Here the task is to find, among 14 crystals of four elements, a crystal whose effective hole mass is 0.75 mₑ, with a tolerance of 0.07 mₑ. Each candidate is calculated separately with rev-vdW-DF2, running CP2K. Before these calculations, the structures had been relaxed with another method, namely PBE.

Here is the band gap of each candidate, as found in earlier calculations.

```
candidate    structure  band gap (eV)
ScAl2InN4         R-3m          1.466
Al12SbAsP10       Amm2          0.969
KLiTa2O6            R3          2.636
Li2TaNbO6           R3          4.123
Y3ZnTlAs4        P-43m          0.934
TiAg2WS6            R3          0.329
Y2AlBN4             Cm          1.758
Al3GaAs3N           Cm          0.552
SiSbAsO7          P6_3          2.143
Pb4Te2SeS         Pmm2          0.365
Al2Ga2As3N          C2          0.314
Sr2TiSnO6         P4/m          2.261
YSc3Al4N8         R-3m          0.714
AlGa2BN4            Cm          2.643
```

I rely on a pattern seen earlier for crystals of four elements: those with a larger band gap mostly show a larger effective hole mass.

To begin, I calculate Al12SbAsP10 and obtain an effective hole mass of 0.40 mₑ. That is too low, so I turn to a crystal with a larger band gap: ScAl2InN4, at 1.466 eV. It gives 0.68 mₑ. That meets the target 0.75 mₑ within the tolerance, so the search ends with this crystal.